This section determines the biaxial strain in the (001) plane at which the density of V2H (I4_1/amd) equals 6.13 g/cm³ to within 0.01 g/cm³, using PBEsol calculations in Quantum ESPRESSO. The available runs are restricted to -3, -2, -1 and 0 %, and no intermediate settings can be computed.

The search begins at −3 %, where the value is 6.38 g/cm³.

The current value is too high. It is known that stretching a crystal usually lowers its density. The search therefore moves to −1 %, which yields 6.21 g/cm³.

The straight line through the two most recent results meets the target at roughly −0.1 %. At 0 %, the nearest setting that can be used, the calculation gives 6.13 g/cm³.

Since this is within the tolerance, the search terminates here, having required three runs.